Searching films that contain magnesium for a wanted ionisation energy

Which of 11 films that contain magnesium has an ionisation energy of 3.809 eV, within 0.100 eV? We calculate the ionisation energy for one candidate at a time with r2SCAN in VASP 6.6.1. Each candidate's band gap has been calculated before, and the values are gathered here.

```
candidate         crystal structure                     film  band gap (eV)
MgCd2S3(010)                   Imm2                   18.4 Å            2.4
MgSiN2(11-20)                  R-3m                    4.2 Å            0.9
MgSb2O6(100)               P4_2/mnm                    7.0 Å            2.3
MgC2(001)                    I4/mmm                   16.9 Å            2.3
Mg2Cd3Te5(11-20)                R3m                    9.2 Å            2.3
MgZnSeS(11-20)                 P3m1                   10.0 Å            3.1
Mg4HgTe5(100)                   I-4                   15.3 Å            1.0
Mg2Sn(111)             antifluorite                    3.9 Å            0.7
MgS2(11-20)                    R-3m                   21.9 Å            1.4
Mg3Te2Se(110)                     –  12 Å, Se at the surface            1.1
MgTe(110)                 rock salt                   16.7 Å            0.9
```

Looking at earlier results for films that contain magnesium, a larger band gap usually comes with a higher ionisation energy. The search makes use of this.

First up is MgC2(001), which gives 6.981 eV. That is too high, so we turn to a crystal with a smaller band gap: Mg2Sn(111), whose band gap is 0.7 eV. It gives 3.794 eV. It therefore matches the target of 3.809 eV, and the search is complete.